Calculations with LDA in PySCF 2.15.1 are used to identify the pressure that brings the density of states near the Fermi level of ReMoS4 (P-6m2) to 0.506 states/eV per atom, within 0.005 states/eV per atom. Structural relaxation preceded these calculations and was performed with rev-vdW-DF2. For this purpose, computations are limited to the values 0, 1, 2 and 3 GPa.

At 3 GPa, the first run produces a value of 0.487 states/eV per atom.

Because the initial run employed an extreme setting and its result fell short of the target, the search can continue in one direction only. The setting 2 GPa is taken next and yields 0.509 states/eV per atom.

This value lies within the tolerance, and the search concludes.

Interpolation between the runs places the exact value of 0.506 states/eV per atom at about 2.14 GPa.